## Finding the biaxial strain in the (0001) plane that gives MgCd (P3m1) the wanted mean nearest-neighbour distance

The goal is a mean nearest-neighbour distance of 3.0409 Å, within 0.0020 Å, for MgCd (P3m1). The setting to adjust is the biaxial strain in the (0001) plane, and each run uses CHGNet 0.3.0 in the chgnet package. Runs can only be set up at the following settings: 0, +1.5, +3 and +4.5 %.

A first calculation at 0 % yields 3.0678 Å. Since the starting setting was an extreme one and its result came out too high, the search can only move in one direction. Trying +3 % gives 3.0419 Å. With this, the result is within the tolerance and we stop after two runs.